## Choosing the share of Se replaced by Te at which Ta2Se3S (P3m1) attains a required density of states near the Fermi level

For Ta2Se3S (P3m1), which share of Se replaced by Te gives a density of states near the Fermi level of 0.563 states/eV per atom, within 0.005 states/eV per atom? We answer this with calculations in Quantum ESPRESSO, using LDA. All structures had first been relaxed with PBE+D3(BJ), and the calculations were then done on them. Only the settings 0, 33.3, 66.7 and 100 % are available for calculation.

A first calculation at 0 % yields 0.475 states/eV per atom. With the first run already at an end of the range and its value too low, there was just one direction left to go. Moving that way to 66.7 % gave 0.562 states/eV per atom. The value lies inside the tolerance, so the search finishes with two runs.